The task is to find, among 13 crystals that contain gallium, one whose band gap is 2.29 eV within 0.10 eV. Calculations use RPBE in GPAW, one crystal at a time. The structures used here were relaxed with PBE in advance. The mean atomic mass of each candidate is already known:

| candidate | structure | mean atomic mass (u) |
|---|---|---|
| Ga2PN | P3m1 | 46.11 |
| GaAs | zinc blende | 72.32 |
| ScGa2InN4 | Pmmm | 44.41 |
| GaAlN2 | R-3m | 31.18 |
| Ga3SbAs2 | P3m1 | 80.13 |
| GaAlN2 | Cm | 31.18 |
| Ga4In2SbAs4P | Pm | 80.08 |
| AlGaB2N4 | P3m1 | 21.79 |
| Ta3Ga2 | P4/mbm | 136.46 |
| YScGaInN4 | Pmm2 | 46.80 |
| AlGaIn4P6 | Pm | 61.82 |
| GaIn3As2N2 | Cmm2 | 74.01 |
| GaInN2 | R3m | 53.14 |

Among crystals that contain gallium, a higher mean atomic mass has mostly gone with a smaller band gap in earlier results, and the choice follows this.

First: Ga2PN, with a band gap of 0.00 eV.

The result falls short, so the search moves to a lower mean atomic mass: AlGaB2N4 (21.79 u) yields 3.61 eV.

Above the target. A higher mean atomic mass is tried with ScGa2InN4 (44.41 u), which gives 0.00 eV.

To bring the value up, GaAlN2 (R-3m) follows, whose mean atomic mass of 31.18 u is lower. Result: 2.25 eV.

The match to 2.29 eV identifies this crystal as the one sought. Four runs were made in all.